### Which of the crystals of space group C2/m has the wanted band gap

I am looking for a crystal among 13 crystals of space group C2/m whose band gap is 0.97 eV, within 0.20 eV. Each candidate is calculated in turn with GLLB-SC in GPAW. All structures had first been relaxed using HSE06. For all candidates the mean atomic mass is known in advance:

```json
[
  {"candidate": "Nb2O5", "mean atomic mass (u)": 38.0},
  {"candidate": "AlWO4", "mean atomic mass (u)": 45.8},
  {"candidate": "ZrO2", "mean atomic mass (u)": 41.1},
  {"candidate": "V2Zn2O7", "mean atomic mass (u)": 31.3},
  {"candidate": "Y2C3N6", "mean atomic mass (u)": 27.1},
  {"candidate": "ZrSnO4", "mean atomic mass (u)": 45.7},
  {"candidate": "SnPb5S6", "mean atomic mass (u)": 112.3},
  {"candidate": "CdHg2C3N6", "mean atomic mass (u)": 52.8},
  {"candidate": "Ba2TaBiO6", "mean atomic mass (u)": 76.1},
  {"candidate": "KTlO", "mean atomic mass (u)": 86.5},
  {"candidate": "Ta2O5", "mean atomic mass (u)": 63.1},
  {"candidate": "Cd2HgC3N6", "mean atomic mass (u)": 45.5},
  {"candidate": "In2Ge2O7", "mean atomic mass (u)": 44.3}
]
```

Earlier results for crystals of space group C2/m show that those with a higher mean atomic mass mostly have a smaller band gap. This guides the choice of the next candidate. The calculation for V2Zn2O7, the first candidate, gives 3.92 eV. That is too high, so the next candidate should have a higher mean atomic mass: KTlO, with 86.5 u. It gives 2.91 eV. Since the value is too high, a higher mean atomic mass is needed. SnPb5S6 has 112.3 u and gives 0.74 eV. Summary after three runs: the search found no crystal. With 0.97 eV as the target, the search rule and the results in hand place the wanted mean atomic mass between 86.5 u and 112.3 u, and no remaining candidate has a value there. The closest result was 0.74 eV, for SnPb5S6.